**Biaxial strain in the (001) plane and the volume per atom of Au (fcc): locating a target value**

Find the biaxial strain in the (001) plane for which the volume per atom of Au (fcc) equals 17.019 Å³, within 0.004 Å³. The calculations use EAM and run in LAMMPS 22 Jul 2025. Only the following settings can be computed: -1, -0.5, 0, +0.5 and +1 %.

The first setting is 0 %. The value there is 16.979 Å³. The value so far is too low. We know that stretching a crystal usually gives it more volume. So the next setting is +0.5 %, on the side this points to. It gives 17.001 Å³. Fit a straight line to the last two points. The target falls at about +0.91 %. So the next run is at +1 %. It gives 17.020 Å³. This meets the target of 17.019 Å³ within the tolerance. The search took three runs.